## Selecting from crystals of space group P3m1 by effective electron mass

The search covers 10 crystals of space group P3m1. Sought: an effective electron mass of 0.10 mₑ within 0.02 mₑ, calculated with PBE in VASP, one candidate per run.

Known band gap per candidate, taken from previous calculations:

| candidate | band gap (eV) |
|---|---|
| CsAu3PCl | 0.61 |
| CaZn2HgS4 | 0.98 |
| Y2Al5BN8 | 1.56 |
| Mg3Zn2CdS6 | 1.91 |
| KNa2Nb3O9 | 2.41 |
| Zn5Hg3S8 | 0.49 |
| Ga6As5P | 0.33 |
| Zn3PbTe4 | 0.79 |
| Pb3SeS2 | 0.98 |
| La3AlO6 | 2.39 |

Among crystals of space group P3m1, those with a larger band gap have mostly had a larger effective electron mass in earlier results. The choice follows this trend.

For Pb3SeS2, calculated first, the result is 0.43 mₑ. The result is too high. The next candidate is Ga6As5P, with a smaller band gap of 0.33 eV. It gives 0.03 mₑ. From a linear estimate the target lies at a band gap of about 0.44 eV. Zn5Hg3S8, with 0.49 eV, comes nearest of those left and gives 0.09 mₑ. That matches the target within tolerance. The search ends with this crystal.